Which of 16 crystals of four elements has a band gap of 3.018 eV, within 0.100 eV? We calculate the band gap for one candidate at a time, with B3LYP in VASP 6.6.1. We take the structures as relaxed with LDA. Each candidate comes with a known mean atomic mass, listed below.

| candidate | mean atomic mass (u) |
|---|---|
| GaInAsP (R3m) | 73 |
| Mg2CdHg2Se5 (I-4m2) | 96 |
| Hf2SiGeO8 (C2/m) | 49 |
| Mg2CdHg2S5 (I-4m2) | 72 |
| Hf2TeSO2 (P2_1) | 91 |
| Sc2AlInN4 (Pmmm) | 36 |
| Zr2HfTiO8 (Immm) | 45 |
| Zr2TeSO2 (P2_1) | 62 |
| ScAl2GaO6 (R3) | 26 |
| Al3GaAsP3 (R3m) | 40 |
| Ba2ZrTiO6 (P4/mmm) | 51 |
| Mg3Cd4HgSe8 (Pm) | 85 |
| ScInCu2O4 (C2/m) | 44 |
| SiGeSn2O8 (Immm) | 39 |
| Be2Cd2SeS3 (Pmm2) | 52 |
| Mg2Cd2SeS3 (Pmm2) | 56 |

For crystals of four elements, earlier results link the two properties: when the mean atomic mass is higher, the band gap is mostly smaller. We choose candidates with this in mind. The search begins with Mg3Cd4HgSe8, at a band gap of 2.252 eV. Too low. GaInAsP has a lower mean atomic mass, 73 u. Its result is 1.075 eV. GaInAsP breaks the rule of thumb. Its result moves away from the target. The mean atomic mass alone does not decide. We continue. We need a higher value, so we move to a lower mean atomic mass. ScInCu2O4 has 44 u and gives 3.079 eV. This crystal fits the target of 3.018 eV. We end the search here.